Among 13 crystals of four elements, the one with a longitudinal speed of sound of 6.337 km/s, within 0.200 km/s, was sought. The longitudinal speed of sound was calculated for one candidate at a time with PET-OMAD-S in UPET. For each candidate, the volume per atom is known from previous calculations and is shown in the table below.

| candidate | structure | volume per atom (Å³) |
|---|---|---|
| CdAg2SnS4 | Pmn2_1 | 23.773 |
| GaInAsP3 | P3m1 | 22.440 |
| InAg4Au2Sn | P3m1 | 18.476 |
| TiSn3Se4S4 | C2/m | 23.682 |
| InCuAgPd | P3m1 | 16.162 |
| Na8Mg3InPb4 | P-6m2 | 28.820 |
| NaLiSiH6 | F-43m | 9.626 |
| Sc6AlInN8 | P2 | 10.997 |
| Ga2Tl2Te3Se | Cmcm | 28.516 |
| ScZrNi4Si4 | Cmmm | 13.477 |
| Mg4Ag3AuSb4 | P-43m | 22.552 |
| YScInN3 | I4mm | 12.737 |
| ZnPb2Te2S | P-3m1 | 26.978 |

For crystals of four elements, earlier results indicate that the longitudinal speed of sound is mostly lower where the volume per atom is larger. This was taken into account when the candidates were chosen.

First, YScInN3 was calculated, yielding a longitudinal speed of sound of 6.995 km/s. As the value exceeded the target, InCuAgPd, whose volume per atom is larger at 16.162 Å³, was calculated next and gave 3.937 km/s. Drawing a straight line through the last two results gives a volume per atom of about 13.474 Å³. Calculation of ScZrNi4Si4, the nearest remaining candidate at 13.477 Å³, yielded 6.410 km/s. The result matches the target of 6.337 km/s, and the search among the crystals was ended.